The task is to find, among 10 crystals of space group P4/mmm that contain tungsten, a crystal with a longitudinal speed of sound of 5.6 km/s, to within 0.1 km/s. Each candidate is calculated separately with PBE in VASP.

The mean atomic mass of every candidate is known beforehand and is shown below.

```
candidate  mean atomic mass (u)
RhW                      143.38
TaNb2AlW4                141.14
TaWC2                     97.20
HfWC2                     96.59
WSiGe                     94.85
WSnO4                     61.09
TiAl6W                    49.20
HfWO4                     71.05
CoRu2W                   111.23
TiWC2                     63.93
```

Earlier results for crystals of space group P4/mmm that contain tungsten show that those with a higher mean atomic mass mostly have a lower longitudinal speed of sound. We use this to guide the choice. The search opens with TiWC2, whose longitudinal speed of sound turns out to be 7.7 km/s. Too high. To bring the value down, we move to a higher mean atomic mass. The next candidate is RhW with 143.38 u, and it gives 5.6 km/s. We are now within the tolerance, so this is the crystal the search was meant to find.